Using GPAW with PBE+D3(BJ), we looked for the biaxial strain in the (100) plane at which BiSbTe2S (Cm) attains a minimum direct gap of 0.343 eV, accepting results within 0.007 eV. Runs are available at -1.6, -0.8, 0, +0.8 and +1.6 % and at no other settings.

Our first calculation was done at -0.8 %. It yields 0.295 eV. The value lies below the target. With only one point we cannot tell the direction, so we tried 0 % next and obtained 0.256 eV.

The linear estimate based on the last two runs is about -1.78 %. Running at -1.6 %, the nearest setting on offer, gives 0.340 eV. The result falls within the tolerance, so this setting is the one we keep.

For reference, every run discussed so far is collected below in the order it was made.

<table>
<tr><th>strain (%)</th><th>minimum direct gap (eV)</th></tr>
<tr><td>-0.8</td><td>0.295</td></tr>
<tr><td>0</td><td>0.256</td></tr>
<tr><td>-1.6</td><td>0.340</td></tr>
</table>